For CsK3Cl4 (Pm-3m), we look for the biaxial strain in the (001) plane that brings the minimum direct gap to 4.604 eV, within 0.001 eV. Each setting is calculated with PBE, using VASP 6.6.1. Possible runs are restricted to the settings -1.6, -0.8, 0, +0.8 and +1.6 %.

Run 1 is at 0 %. It gives 4.596 eV. This is too low, and one run does not show which way to go, so a second run is made at -1.6 %. It gives 4.605 eV. That is within tolerance: -1.6 % gives 4.605 eV, after two runs in all.